Picking one of the crystals that contain rubidium by its refractive index

Which of 11 crystals that contain rubidium has a refractive index of 1.76, within 0.03? The refractive index is computed one candidate at a time with LDA in VASP 6.6.1. Each candidate's band gap, from earlier calculations:

| candidate | structure | band gap (eV) |
|---|---|---|
| Rb2TeCl6 | Fm-3m | 2.19 |
| Rb2CdSe2O6 | R-3m | 4.00 |
| Cs2RbYF6 | Fm-3m | 6.33 |
| RbYTe2 | R-3m | 1.02 |
| Rb2TeBr3Cl3 | Fmm2 | 1.73 |
| RbBr | CsCl type | 4.12 |
| RbLaO2 | R-3m | 3.17 |
| Rb2TeBr6 | Fm-3m | 1.56 |
| Rb2S | antifluorite | 1.91 |
| RbF | rock salt | 5.67 |
| RbAg3Cl4 | Pm-3m | 0.80 |

Going by past results for crystals that contain rubidium, those with a larger band gap mostly show a lower refractive index, and the candidate is chosen accordingly. First up: RbF, giving 1.49. Fell short. Next, RbBr, whose band gap is smaller at 4.12 eV, gives 1.78. So the answer is RbBr, with 1.78 for a target of 1.76, found in two runs.